# Biaxial strain in the (11-20) plane needed for Al2AsP (R3m) to reach a target minimum direct gap

The objective was a minimum direct gap of 2.94 eV (tolerance 0.02 eV) for Al2AsP (R3m), adjusted through the biaxial strain in the (11-20) plane. Runs were done in GPAW 26.7.0 with HSE06@PBE. Structural relaxation had been done separately, with PBEsol. The available runs covered 0, +0.75, +1.5 and +2.25 %, and nothing in between or beyond.

A first calculation at +1.5 % returned 2.83 eV. The first value was below the target. A probe at +2.25 % was made next and yielded 2.69 eV.

A linear estimate from the last two results put the target at about +0.91 %. The run was made at +0.75 %, the closest setting, and gave 2.93 eV. With 2.93 eV at +0.75 %, the target was reached. The search was closed after three runs.